The aim was to find which of 11 crystals of space group P3m1 had a Debye temperature of 279 K, within 20 K. The Debye temperature was calculated for one candidate at a time with PET-OMat-S in UPET. For each candidate the volume per atom was known from earlier calculations, as listed in the following table.

\begin{tabular}{lr}
\hline
candidate & volume per atom (Å³) \\
\hline
VGaSiC & 15.1 \\
ZrTi3Nb2N6 & 10.5 \\
TaNb2CN2 & 11.3 \\
CuAg2Ir3 & 15.1 \\
TaSi5C6 & 11.1 \\
Zn2HgTe3 & 31.9 \\
AlBPN & 11.6 \\
CuRhSbAs & 18.2 \\
Ga3As2P & 22.8 \\
CoCu2Ag & 13.2 \\
Hf3NbFe8 & 13.7 \\
\hline
\end{tabular}

For crystals of space group P3m1, a larger volume per atom had mostly gone with a lower Debye temperature in earlier results, and this was used to decide which candidate to try. The first candidate was ZrTi3Nb2N6, with a Debye temperature of 668 K. The value was above the target. A larger volume per atom was needed, and CuRhSbAs, at 18.2 Å³, gave 191 K. The value was below the target. A smaller volume per atom was needed, and VGaSiC, at 15.1 Å³, gave 284 K. Its result matched 279 K within the tolerance, which made it the crystal looked for.